At what pressure does the lattice parameter a of LaCoO3 (cubic perovskite) come to 3.823 Å, within 0.003 Å? This is answered by calculations with PET-OMat-S, carried out in UPET. The data set contains runs for 0, 1.5, 3 and 6 GPa, and for no other settings.

The first setting tried is 0 GPa, and the result is 3.839 Å. At this point the value is too high. The search continues on the side given by the fact that pressure usually shortens the lattice parameters, which leads to 1.5 GPa and a result of 3.824 Å. This meets the target of 3.823 Å within the tolerance. The search took two runs in total.